Candidates are calculated one after another until one has a minimum optical phonon frequency of 40.2 cm⁻¹, within 7.0 cm⁻¹. The pool holds 12 crystals that contain magnesium. The method is PBEsol in VASP. Earlier calculations provide the bulk modulus for all candidates. The table gives them.

| candidate | structure | bulk modulus (GPa) |
|---|---|---|
| Mg2TeSe | I-42d | 42 |
| Y3Mg2Al | P-3m1 | 52 |
| MgCd5Te4Se2 | P3m1 | 43 |
| Mg4HfN4 | P-43m | 137 |
| Mg4Te3S | Cm | 39 |
| MgGaIn2 | I-4m2 | 48 |
| Mg4CdSe4S | Imm2 | 51 |
| MgAuSn | half-Heusler | 78 |
| MgCO3 | R-3c | 114 |
| LaMg3 | Fm-3m | 40 |
| MgZnTe2 | P-4m2 | 43 |
| NaMg2AlSe4 | I-42m | 39 |

For crystals that contain magnesium, the bulk modulus and the minimum optical phonon frequency tend to rise together. A higher bulk modulus usually means a higher minimum optical phonon frequency. The search uses this pattern.

1. The search starts with Mg2TeSe. The result is 58.6 cm⁻¹.
2. This is above the target. The next candidate should have a lower bulk modulus. The choice is Mg4Te3S (39 GPa), which gives 37.5 cm⁻¹.

The crystal matches the target within the tolerance. No further candidates are needed.